# Which of the crystals of space group P3m1 has the wanted transverse speed of sound?

We want to find, among 11 crystals of space group P3m1, a crystal with a transverse speed of sound of 3.1 km/s, allowing 0.1 km/s either way. The transverse speed of sound is calculated one candidate after another with PET-MAD-S 1.6 in UPET. For each candidate, the volume per atom has been calculated before, and we gather these values in the table below.

| candidate | volume per atom (Å³) |
|---|---|
| ZnCdHgTe3 | 33.01 |
| LuMgCuAs2 | 19.85 |
| HfTiVN3 | 10.00 |
| SnPbC2 | 17.29 |
| SnPb5TeSe5 | 30.16 |
| TaAlCN | 12.50 |
| CdHgS2 | 25.77 |
| MgZnSe2 | 24.55 |
| Si7SnC8 | 11.06 |
| Ga2In2SbAsP2 | 25.66 |
| Al2BAsP2 | 18.32 |

For crystals of space group P3m1, earlier results indicate that volume per atom and transverse speed of sound mostly run against each other. A larger volume per atom tends to mean a smaller value of transverse speed of sound, and we let this steer the search.

We start with MgZnSe2, for which the calculation gives 2.3 km/s.

That falls short, so we pick a candidate with a smaller volume per atom, namely LuMgCuAs2 (19.85 Å³), which yields 2.5 km/s.

We are below the target and therefore move to a smaller volume per atom. For SnPbC2, at 17.29 Å³, we find 2.9 km/s.

The value lies below the target, so the next candidate should have a smaller volume per atom. We take TaAlCN, with 12.50 Å³, and obtain 3.4 km/s.

Having completed four runs, we can state the outcome of the exercise. The rule of the search, read against the results obtained, requires a volume per atom between 12.50 Å³ and 17.29 Å³ if the crystal is to reach 3.1 km/s. Since none of the remaining candidates has a volume per atom in that range, the search stops here without a match, the nearest result being 2.9 km/s for SnPbC2.